**Finding the biaxial strain in the (001) plane at which AgBi2S3Cl (P2_1/m) reaches a target minimum direct gap**

The aim of this numerical experiment is to find the biaxial strain in the (001) plane at which the minimum direct gap of AgBi2S3Cl (P2_1/m) reaches 1.059 eV, within 0.010 eV, using PBEsol calculations in VASP. The setup permits computations at -2, -1, 0, +1 and +2 %, and no further settings are included in the series.

Starting at 0 %, we obtain 1.184 eV. Since the value is too high and a single point cannot indicate which way to proceed, a second run at +1 % follows. It gives 1.132 eV. Drawing a straight line through the two most recent results, we estimate that the target is reached near +2.4 %. We therefore run at +2 %, the closest available setting, and obtain 1.052 eV. Since this falls inside the tolerance, the search ends, after three runs in total.

The complete sequence of runs, from the first to the last, is given in the following table.

| strain (%) | minimum direct gap (eV) |
|---|---|
| 0 | 1.184 |
| 1 | 1.132 |
| 2 | 1.052 |